### Searching among crystals of space group P-4m2 for a prescribed mean nearest-neighbour distance

Among 9 crystals of space group P-4m2, we seek one whose mean nearest-neighbour distance is 2.434 Å within 0.010 Å, calculating candidates one by one with TPSS in VASP 6.6.1. For each candidate, the mean atomic mass is available beforehand, as shown below.

```
candidate  mean atomic mass (u)
Al2SbAs                   62.66
GaInSb2                  107.02
Ga2SbAs                   84.03
GaAlSb2                   85.06
In2SbAs                  106.58
SiGeSn2                   84.53
GaInP2                    61.62
AlPN2                     21.49
KYMgN2                    36.06
```

Among crystals of space group P-4m2, a higher mean atomic mass has generally gone together with a larger mean nearest-neighbour distance in earlier results. The search makes use of this.

We begin with Al2SbAs, which gives 2.549 Å.

Being too high, the result points towards a lower mean atomic mass. The choice falls on GaInP2 (61.62 u), which gives 2.440 Å.

This is the crystal that was looked for, and no further candidates need be examined.